Which of 10 crystals of space group Cmmm has a density of 5.54 g/cm³, within 0.10 g/cm³? To find out, the density was calculated for one candidate after another with PBE in VASP 6.6.1. The table below gives the mean atomic mass of every candidate, which was known beforehand.

```
candidate  mean atomic mass (u)
GaP4                      38.72
Si3Bi                     73.31
NaScTe2                   80.79
MgZr2N4                   37.54
Al4GaRu2                  54.26
GeSn3Se4                  93.08
LiTaS3                    56.81
WTeS4                     73.28
WCl                      109.65
TiSn2Te4                 113.67
```

For crystals of space group Cmmm, earlier results suggest that a higher mean atomic mass usually goes with a higher density. This trend helped to decide which candidate to try next. The search started with NaScTe2, giving a density of 2.39 g/cm³. The result falls short of the target, so TiSn2Te4 was chosen for its higher mean atomic mass (113.67 u). It gives 5.56 g/cm³. This is close enough to 5.54 g/cm³ to meet the tolerance, so this crystal is the one that was wanted.